We calculate the work function of 10 films with (110) faces that contain germanium one by one with PBE in Quantum ESPRESSO 7.5 until one reaches 4.5 eV within 0.1 eV. For each candidate, the mean nearest-neighbour distance is already known from earlier calculations:

| candidate | crystal structure | film | mean nearest-neighbour distance (Å) |
|---|---|---|---|
| MnNi2Ge(110) | Heusler | 8.2 Å | 2.47 |
| CoGe(110) | CsCl type | 4.1 Å | 2.50 |
| Li2CuGe(110) | F-43m | 8.5 Å | 2.48 |
| LaPtGe(110) | I4_1md | 4.6 Å | 2.59 |
| TiSiGe(110) | F222 | 8.5 Å | 2.55 |
| GePb(110) | zinc blende | 13.6 Å | 2.78 |
| Ti5Al3Ge2(110) | – | 10 Å, Ge at the surface | 2.80 |
| FeCo2Ge(110) | Heusler | 4.1 Å | 2.39 |
| NiPtGe2(110) | Pmc2_1 | 12.4 Å | 2.41 |
| TiNbGe4(110) | F222 | 4.4 Å | 2.55 |

Among films with (110) faces that contain germanium, a larger mean nearest-neighbour distance mostly goes with a smaller work function, according to earlier results. The search uses this to pick the next candidate.

For the first candidate, LaPtGe(110), the calculation yields 3.1 eV. The result is too low. A smaller mean nearest-neighbour distance points to FeCo2Ge(110), with 2.39 Å, and the calculation gives 4.6 eV. This crystal is the one the search looks for, so it ends here.